**RuSi (P2_13): solving for the biaxial strain in the (111) plane at a given volume per atom**

Question: at which biaxial strain in the (111) plane does the volume per atom of RuSi (P2_13) reach 13.13 Å³, within 0.02 Å³? We answer it with calculations using HSE06 in the unnamed plane-wave code. The available settings are -0.75, 0, +0.75 and +1.5 %. There are no runs at any other setting.

We start at +0.75 %. That gives 12.98 Å³. We know that stretching a crystal usually gives it more volume. With the current value too low, that points to +1.5 %, and the run there gives 13.12 Å³. That is close enough to 13.13 Å³, within the tolerance, so the search ends after two runs.